Runs with PET-OMAD-S in UPET determine at which pressure the change in volume per atom of Si7C5 (P3m1) comes to −1.78 %, within 0.10 %. No settings other than 1.5, 3, 4.5 and 6 GPa are available for runs.

First run at 4.5 GPa: −2.55 %. The result lies below the target, and a single run gives no direction. The run at 6 GPa gives −3.34 %. A straight line through the last two runs reaches the target at about 3.0 GPa. The nearest available setting, 3 GPa, gives −1.73 %. This meets the target within the tolerance. The search ends after three runs.